Which of 8 crystals that contain tantalum has a Fermi velocity of 5.73 ×10⁵ m/s, within 0.05 ×10⁵ m/s? To find out, we calculate the Fermi velocity with revPBE in GPAW, one candidate at a time. The structures themselves come from an earlier relaxation with PBEsol, not from the method used for the properties.

The mean atomic mass is already known for every candidate and is listed in the table below.

| candidate | mean atomic mass (u) |
|---|---|
| TaIrRuGe (P4mm) | 137 |
| TaCu (R-3m) | 122 |
| TaNb2Re (P2/m) | 138 |
| Ta2CuRu (I4/mmm) | 132 |
| TiTaRu2 (P4/mmm) | 108 |
| TaNbMo2 (P2/m) | 116 |
| TaGe2Pb (P-4m2) | 133 |
| TaGaGeC (R3m) | 84 |

For crystals that contain tantalum, earlier results show that the mean atomic mass and the Fermi velocity mostly rise together, so that a higher mean atomic mass goes with a higher Fermi velocity. We used this trend to pick the next candidate.

Our first choice is Ta2CuRu, with a calculated Fermi velocity of 4.72 ×10⁵ m/s.

This is too low, so we next take a crystal with a higher mean atomic mass: TaNb2Re, whose mean atomic mass is 138 u. It gives 5.72 ×10⁵ m/s.

This is the crystal we were looking for, so the search ends here after two runs.